## Crystals of four elements and their formation energies: finding a match

So here's the problem: of 12 crystals of four elements, which one has a formation energy of -1.23 eV/atom, to within 0.09 eV/atom? We'll compute the formation energy one candidate at a time, with PBEsol in VASP 6.6.1.

The table below lists the volume per atom for every candidate, taken from earlier calculations.

| candidate | structure | volume per atom (Å³) |
|---|---|---|
| Na3TaNb2O9 | Cm | 12.34 |
| AlGaAsN | I2_12_12_1 | 15.80 |
| Ca2TiPtO6 | C2/m | 11.09 |
| HfNb2VO8 | Pmmm | 11.50 |
| Ti6TaNbSi8 | Pmm2 | 14.48 |
| Sr3Ti2SnO9 | Cmmm | 12.36 |
| MgZnCu2O4 | Pm | 11.53 |
| Ba2CuWO6 | Fm-3m | 13.21 |
| ZrTiGe2O6 | R3m | 13.11 |
| MnNiPtGe | F-43m | 13.30 |
| ScAuSn2O6 | Pmm2 | 13.48 |
| ZrTa2IrSi4 | Pm | 15.25 |

We can lean on what is known for crystals of four elements. There, those with a larger volume per atom have mostly shown a higher formation energy, and this guides the choice.

We start with MnNiPtGe, and its formation energy comes out at -0.23 eV/atom. The value is above the target, so we move to MgZnCu2O4, with its smaller volume per atom of 11.53 Å³. It gives -1.24 eV/atom. That meets the target of -1.23 eV/atom within the tolerance, so this crystal is the answer. The search took two runs.